Selection of a crystal with a given density from a set of crystals of space group Pm-3n

Calculations with PBE in VASP are used to find, among 12 crystals of space group Pm-3n, a crystal whose density equals 8.74 g/cm³ to within 0.20 g/cm³. Only one candidate is calculated at a time. The mean atomic mass of each candidate is already known and is listed in the following table.

\begin{tabular}{lr}
\hline
candidate & mean atomic mass (u) \\
\hline
Ta3Au & 184.95 \\
TaGe3 & 99.71 \\
V3Sb & 68.65 \\
VGe3 & 67.21 \\
Fe3Si & 48.91 \\
Na & 22.99 \\
V3As & 56.94 \\
Tl3Au & 202.53 \\
Mn3Ga & 58.63 \\
NbGe3 & 77.70 \\
Ti3Ir & 83.96 \\
Ni3HgO4 & 55.08 \\
\hline
\end{tabular}

Earlier results for crystals of space group Pm-3n show that those with a higher mean atomic mass mostly have a higher density. This was used to guide the choice of candidates.

Starting with Ta3Au, a value of 17.09 g/cm³ is obtained. Since the value is too high, the search moves to a lower mean atomic mass. For VGe3, with 67.21 u, 6.74 g/cm³ is obtained. The straight line through the latest two results reaches the target near a mean atomic mass of 89.96 u. Ti3Ir, whose mean atomic mass of 83.96 u is the closest of the remaining candidates, is calculated next and gives 8.86 g/cm³. As this value lies within the tolerance of the target, the search among the crystals was concluded with this candidate.